## Finding the strain along [001] under uniaxial stress that gives C (diamond) a chosen maximum zone-centre phonon frequency without LO shift

This search uses PBEsol in Quantum ESPRESSO 7.5 to find the strain along [001] under uniaxial stress at which C (diamond) reaches a maximum zone-centre phonon frequency without LO shift of 1304.8 cm⁻¹ within 2.0 cm⁻¹. Keep in mind that the search is limited to the settings 0, +1.5, +3 and +4.5 %, because runs can only be carried out at these.

We begin at +3 % and obtain 1281.2 cm⁻¹. The value is too low so far. Since one result says nothing about the direction, we try a second setting, 0 %, and obtain 1305.8 cm⁻¹. The value is within the tolerance, which completes the search after two runs.